The aim is to find, among 13 crystals of space group Cm that contain nitrogen, one with a band gap of 0.56 eV, within 0.10 eV. Candidates are calculated one at a time with rev-vdW-DF2 in CP2K 2026.2. All calculations start from structures relaxed with PBE.

Each candidate's mean atomic mass is known beforehand and shown in the table below.

| candidate | mean atomic mass (u) |
|---|---|
| NbVRu2N4 | 50.25 |
| ZrHf2Ti2N5 | 61.40 |
| In6PN5 | 65.83 |
| ScAl3Ga2B2N8 | 24.94 |
| Y2ScAlN4 | 38.22 |
| Al6PN5 | 21.91 |
| Ga6PN5 | 43.28 |
| Y2ScInN4 | 49.20 |
| AlGa2BN4 | 29.16 |
| Al2GaN3 | 27.62 |
| Al3GaAs3N | 48.68 |
| YAl4GaN6 | 29.22 |
| MgGe2PbN4 | 54.10 |

Earlier results for crystals of space group Cm that contain nitrogen show that those with a higher mean atomic mass mostly have a smaller band gap, and this guides the choice.

NbVRu2N4 is the first candidate. Its band gap is 0.00 eV. Ga6PN5 follows, as its mean atomic mass of 43.28 u is lower and the last result was too low. The result is 0.00 eV. Since the result is too low, Y2ScAlN4 is chosen for its lower mean atomic mass (38.22 u). It gives 0.61 eV. Here the result falls within the tolerance, identifying this crystal as the one looked for.